Using GPAW with PBEsol+D3(BJ), we calculate the volume per atom of 9 crystals that contain barium one at a time, until one reaches 14.57 Å³ within 0.90 Å³. For every candidate the mean atomic mass is known in advance, as listed below.

| candidate | structure | mean atomic mass (u) |
|---|---|---|
| BaCl2 | Pnma | 69 |
| CsBa2PI2 | P-6m2 | 115 |
| BaCa2Sb2 | P-3m1 | 92 |
| BaS | rock salt | 85 |
| BaBrF | P4/nmm | 79 |
| BaHg3 | Cu3Au type | 185 |
| BaN2 | I4/mmm | 55 |
| KBa2BrO6 | Fm-3m | 49 |
| Ba2NaBrO6 | Fm-3m | 47 |

Earlier results for crystals that contain barium show that those with a higher mean atomic mass mostly have a larger volume per atom. We use this to guide the choice of candidates. The first candidate is BaN2, and its volume per atom comes out as 17.47 Å³. The result is above the target. We therefore choose a candidate with a lower mean atomic mass, namely Ba2NaBrO6 at 47 u, and obtain 13.37 Å³. This is too low, so we turn to a crystal with a higher mean atomic mass: KBa2BrO6, whose mean atomic mass is 49 u. It gives 14.56 Å³. This is close enough to the target, so we have found the crystal in question.